The task is to find the biaxial strain in the (0001) plane at which ZnSiN2 (R3m) has a mean nearest-neighbour distance of 1.814 Å, within 0.001 Å. The calculations are carried out with vdW-DF in SIESTA. Calculations can only be run at the following settings: -1.5, -0.75, 0, +0.75 and +1.5 %.

The first run, at 0 %, gives 1.808 Å.

The value so far is too low. Since stretching a crystal usually moves its atoms apart, the next setting should be +0.75 %, which gives 1.814 Å.

This result is close enough to the target, so no further runs are needed.